Required pressure for a given longitudinal speed of sound of Cu (fcc)

The question is at which pressure the longitudinal speed of sound of Cu (fcc) reaches 5.203 km/s, within 0.020 km/s. I answer it with PBEsol calculations in VASP. My runs are limited to 0, 1.5, 3, 4.5 and 6 GPa.

The first run, at 0 GPa, gives 5.111 km/s.

I began at one end of the available settings. The value was too low, so the only settings left to try were on one side, and I continued with 1.5 GPa. It gave 5.193 km/s. That is within tolerance, so I stopped there.